The task for ZrSiC2 (R3m) is to find the thickness of a film with (11-20) faces that brings its surface energy to 1.201 J/m², within 0.020 J/m², using PET-MAD-S 1.6 calculations in UPET 0.3.1. We can run at 4.9, 6.6, 8.2 and 9.9 Å, with nothing in between.

A first run is made at 6.6 Å and gives 1.379 J/m². The value lies above the target. Since one run cannot tell which direction helps, a second is made at 4.9 Å, with 1.543 J/m².

The last step moved away from the target, so the search turns to 8.2 Å on the opposite side, with 1.301 J/m². That step went the right way but not far enough, so the next run goes further, to 9.9 Å. It gives 1.190 J/m². Close enough to 1.201 J/m². Done after four runs.